At which pressure does MgSe (wurtzite) attain a volume per atom of 26.177 Å³ (tolerance 0.100 Å³)? This is addressed with PET-OMat-S calculations performed in UPET 0.3.1. Calculations are available only at the following settings: 0, 1.5, 3, 4.5 and 6 GPa.

The first setting, 0 GPa, yields 26.949 Å³. It is known that pressure lowers the volume per atom. As the value so far is too high, the search moves to 1.5 GPa, which gives 26.114 Å³. As this is within tolerance of the target value, no further runs are needed. Interpolating between the calculated points, 26.177 Å³ is reached at about 1.39 GPa.